**Looking through crystals of space group P3m1 for the right minimum direct gap**

The task here is to pick out, from 10 crystals of space group P3m1, one with a minimum direct gap of 0.8 eV to within 0.1 eV. The minimum direct gap is calculated one crystal after another, using HSE03 in the unnamed plane-wave code. Structures: relaxed earlier with r2SCAN, then used as they were. The mean atomic mass is already known for each candidate:

| candidate | mean atomic mass (u) |
|---|---|
| SnC | 65.4 |
| YSc4BN6 | 30.3 |
| LiGaTe2 | 83.0 |
| LiAlTe2 | 72.3 |
| Sc4AlBN6 | 25.1 |
| SiC2 | 17.4 |
| HfSi5C6 | 32.6 |
| Al2GaB3N6 | 20.0 |
| TiSi5C6 | 21.7 |
| Sc4InBN6 | 32.5 |

For crystals of space group P3m1, previous results show the minimum direct gap is mostly smaller where the mean atomic mass is higher. We use this to pick the next candidate. Candidate 1 is SiC2, with a minimum direct gap of 3.9 eV. Too high. Going to a higher mean atomic mass, I picked LiAlTe2 (72.3 u), which gives 1.7 eV. That's too high, so next is a crystal with a higher mean atomic mass: LiGaTe2, at 83.0 u. It gives 0.8 eV. This result fits, so this crystal is the answer and the search ends.